**Tuning the lattice parameter a of BaHfAl2O6 (R32) by pressure**

The question here is which pressure gives BaHfAl2O6 (R32) a lattice parameter a of 5.3665 Å, within 0.0050 Å. We calculate the lattice parameter a with PBE, using VASP 6.6.1. Only the settings 0, 3, 6 and 12 GPa are open to us for calculations.

We start at 0 GPa and obtain 5.3931 Å.

The current value is too high, and pressure usually shortens the lattice parameters. The next setting is therefore 3 GPa. It returns 5.3647 Å.

This lies within the tolerance of the target, so the search ends after two runs.